# Fe4Co3Ni (Cmmm): reaching a target density by varying the biaxial strain in the (001) plane

The density of Fe4Co3Ni (Cmmm) depends on the biaxial strain in the (001) plane. We look for the biaxial strain in the (001) plane that gives 8.99 g/cm³, within 0.01 g/cm³. For this we run LDA calculations in SIESTA. Only a fixed set of settings is available. These are -1.5, -1, -0.5 and 0 %.

The first run is at −0.5 %. It gives 9.04 g/cm³.

So far the result is too high. Since stretching a crystal usually lowers its density, we move to 0 %. The result is 8.99 g/cm³. The value lies within the tolerance. We stop after two runs.